Target: a volume per atom of 33.94 Å³ for Ca (fcc), within 0.30 Å³. I vary the share of Ca replaced by La and calculate with PET-OMAD-S, using UPET. I can only run the calculation at 0, 25, 50, 75 and 100 %.

I start at 50 %. It gives 37.59 Å³. Too high. One run does not show which way to go, so I try 0 %. It gives 40.50 Å³. Wrong direction. I go to the other side, 100 %. It gives 33.76 Å³. That meets the target of 33.94 Å³, and I end the search.